Goal: a minimum direct gap of 1.426 eV (tolerance 0.050 eV) among 8 crystals that contain tellurium. Method: B3PW91 in PySCF, one candidate per run. The crystal structures were relaxed beforehand with PBE+D3(BJ).

The table below lists the mean atomic mass of each candidate, which was already known.

```
candidate  structure  mean atomic mass (u)
Bi2Te2Se         R3m                   150
LaScTe3         P3m1                   113
LaGaTe3         P3m1                   118
MoTeSe        P6_3mc                   101
LaAlTe3         P3m1                   110
Al4Te2SeS       P3m1                    59
LaInTe3         P3m1                   127
BiSbTe3          R3m                   143
```

To choose among the candidates, I rely on earlier results for crystals that contain tellurium, which show that those with a higher mean atomic mass mostly have a smaller minimum direct gap.

1. I started with BiSbTe3 and obtained 0.644 eV.
2. The result is below the target. Next came LaAlTe3, with a lower mean atomic mass of 110 u, which gave 1.420 eV.

With this result inside the tolerance, I have found the crystal, after two runs.